Using r2SCAN in GPAW, we search for the biaxial strain in the (100) plane that gives Al8Te2Se3S3 (Cm) a minimum direct gap of 1.394 eV, within 0.020 eV. All structures used here had first been relaxed with r2SCAN+D3(BJ). At settings other than -2.25, -1.5, -0.75 and 0 %, no runs could be done.

We start at -1.5 %, which gives 1.339 eV. Because the value is too low and one run gives no direction, a second calculation is done at 0 %. The result is 1.577 eV.

The runs at -1.5 % and 0 % enclose the target, so we continue at -0.75 % in between. This gives 1.463 eV. No available setting meets the target. The results for -1.5 % and -0.75 % enclose 1.394 eV, yet both lie outside the tolerance. Of these, -1.5 % comes closest with 1.339 eV. Interpolating in a straight line gives about -1.17 % for the setting that would match.